We look for a maximum gap near the Fermi level of 0.6 eV, within 0.1 eV, among 11 magnesium-doped crystals. Each candidate gets its own PBE calculation in GPAW 26.7.0. The distance to the site's neighbours of every candidate has been calculated before. These values appear in the table.

```
candidate  crystal structure                                                              defect  mean distance to neighbours (Å)
NaLiC2                  Imm2                                          Mg-doped, cell of 32 atoms                           2.2252
AlInP2                   R3m                                          Mg-doped, cell of 28 atoms                           2.5026
AlInSbAs                 R3m                                          Mg-doped, cell of 28 atoms                           2.6769
Li5CuCl6                P3m1                                          Mg-doped, cell of 36 atoms                           2.5054
Al2InAs3                P3m1  Mg-doped, −1% biaxial strain in the (0001) plane, cell of 24 atoms                           2.5589
Li4SiGeS6                 Cm                                          Mg-doped, cell of 36 atoms                           2.4923
CdZnS2                  P3m1                                          Mg-doped, cell of 36 atoms                           2.4879
CaZn2As2               P-3m1                                          Mg-doped, cell of 30 atoms                           2.6222
Ba3SrS4                Pm-3m                                          Mg-doped, cell of 32 atoms                           3.1258
In2S3                   R-3c                                          Mg-doped, cell of 30 atoms                           2.6115
NaMnAs                P4/nmm                                          Mg-doped, cell of 24 atoms                           2.6375
```

We rely on a trend seen in magnesium-doped crystals. There, the maximum gap near the Fermi level is mostly smaller when the distance to the site's neighbours is larger. The trend applies only to magnesium-doped crystals.

First comes Mg-doped AlInSbAs. The calculated maximum gap near the Fermi level is 0.3 eV.

Too low. Next comes Mg-doped In2S3, whose distance to the site's neighbours is smaller at 2.6115 Å. Its result is 0.6 eV.

This crystal meets the target. No further candidates are needed.